Which of 12 crystals of space group I-42d has a band gap of 2.413 eV, to within 0.100 eV? We calculate the band gap for one candidate at a time, using HSE06@PBE in GPAW 26.7.0. Before these calculations, the crystal structures were relaxed with a different method, PBEsol.

The following table gives the mean atomic mass of each candidate. These values are already known.

| candidate | mean atomic mass (u) |
|---|---|
| SiSe2 | 62 |
| SiO2 | 20 |
| LiAlTe2 | 72 |
| SiTe2 | 94 |
| AgInTe2 | 119 |
| ZnSnP2 | 62 |
| NaInS2 | 50 |
| BeSnP2 | 47 |
| GaAlSb2 | 85 |
| ZrSe2 | 83 |
| SiS2 | 31 |
| Lu2MgS4 | 72 |

We can use earlier results for crystals of space group I-42d here: those with a higher mean atomic mass mostly have a smaller band gap, so this guides the choice.

The search starts with SiSe2, for which we obtain 3.161 eV.

Too high. Following the rule of thumb, we move to a higher mean atomic mass and try LiAlTe2 (72 u), which gives 2.976 eV.

A straight line through the last two results puts the target at a mean atomic mass of about 102 u. Of the crystals left, SiTe2 comes nearest, with 94 u, and it gives 1.344 eV.

The last two results define a straight line that reaches the target at a mean atomic mass of about 80 u. ZrSe2, with 83 u, is the closest of the remaining crystals, and it gives 2.398 eV.

This is close enough, so this crystal is our answer after four runs.